For SnSeS (single layer), the aim is a mean nearest-neighbour distance of 2.468 Å, within 0.008 Å, by adjusting the share of Sn replaced by Ge. Each run is calculated with PET-MAD-S 1.6 in UPET 0.3.1. Calculations are available only at 0, 25, 50, 75 and 100 %.

Starting at 50 %, the result is 2.520 Å.

The value exceeds the target, and the way to go is not yet known. A run at 100 % gives 2.472 Å. This is close enough to the target, and two runs suffice.